### The volume per atom of Ga2O3 (R-3c) as a function of share of Ga replaced by Al

At which share of Ga replaced by Al does the volume per atom of Ga2O3 (R-3c) come to 8.59 Å³, within 0.06 Å³? We answer this with r2SCAN calculations in VASP 6.6.1. Calculations are available only at 0, 25, 50, 75 and 100 %.

We begin at 25 %, which gives 9.39 Å³. Since the result exceeds the target and the direction of change is not yet known, a second run follows at 75 %, yielding 8.78 Å³. The linear estimate from the last two runs places the target near 91 %. We run at 100 %, the closest available setting, and obtain 8.48 Å³. The search ends unsuccessfully: 75 % and 100 % are neighbours whose results enclose 8.59 Å³, yet both miss the tolerance. Interpolating linearly gives about 91 %. Of the two, 100 % is closer, at 8.48 Å³.

In order of execution, the runs are as follows.

```
share replaced (%)  volume per atom (Å³)
25                                  9.39
75                                  8.78
100                                 8.48
```